### Finding a crystal with a set maximum zone-centre phonon frequency without LO shift among crystals that contain indium

Among 11 crystals that contain indium, we look for one with a maximum zone-centre phonon frequency without LO shift of 496 cm⁻¹ within 20 cm⁻¹. SevenNet-l3i5 calculations in SevenNet 0.13.0 handle one candidate after the other. Each candidate already has a bulk modulus from earlier calculations. The table collects these values.

```
candidate	bulk modulus (GPa)
LaIn3B4O12 (R32)	139.6
In2Ni3Bi2 (C2/m)	89.1
In8SbN7 (Cm)	102.0
YInN2 (I4_1/amd)	143.8
YAlInN3 (P2_1)	139.1
Al4InP5 (R3m)	74.4
Al3Ga2InP6 (Cm)	73.1
AlInO3 (cubic perovskite)	192.1
In4SeS5 (C2)	67.9
In2AsP (Pm)	52.0
ZnIn2SnO6 (R-3)	122.3
```

The search draws on a trend from earlier results: crystals that contain indium with a higher bulk modulus mostly have a higher maximum zone-centre phonon frequency without LO shift. The search begins with ZnIn2SnO6, which gives 612 cm⁻¹. To bring the value down, the next candidate is In8SbN7, with a lower bulk modulus of 102.0 GPa. It gives 507 cm⁻¹. This is the crystal the search looks for, so the search stops.